So we have 9 films that contain antimony to pick from. Target work function: 4.11 eV, tolerance 0.03 eV. Calculations are LDA in VASP, one crystal at a time. We already know the mean nearest-neighbour distance of each candidate from earlier calculations. Here they are.

| candidate | crystal structure | film | mean nearest-neighbour distance (Å) |
|---|---|---|---|
| ScNbCo2Sb2(11-20) | R3m | 6.3 Å | 2.458 |
| SnPbSb2(11-20) | R3m | 8.3 Å | 2.886 |
| GdSb(001) | – | 9 Å, Gd at the surface | 3.021 |
| CoOsSb4(110) | P2/m | 5.6 Å | 2.480 |
| Li2TaSbN4(010) | C2/m | 4.6 Å | 2.022 |
| GaAlSb2(11-20) | R3m | 6.5 Å | 2.633 |
| CoAgSb2(10-10) | P-3m1 | 3.5 Å | 2.531 |
| GdLu2Sb3(001) | – | 9 Å, Lu at the surface | 2.978 |
| In2SbN(110) | – | 9 Å, N at the surface | 2.354 |

We look at earlier results for films that contain antimony. Those with a larger mean nearest-neighbour distance mostly show a smaller work function. So we choose with that in mind.

1. Let's begin with Li2TaSbN4(010). We get 4.92 eV.
2. That's above the target. We go for a larger mean nearest-neighbour distance: SnPbSb2(11-20), with 2.886 Å. Result: 4.10 eV.

So this is the crystal we were looking for.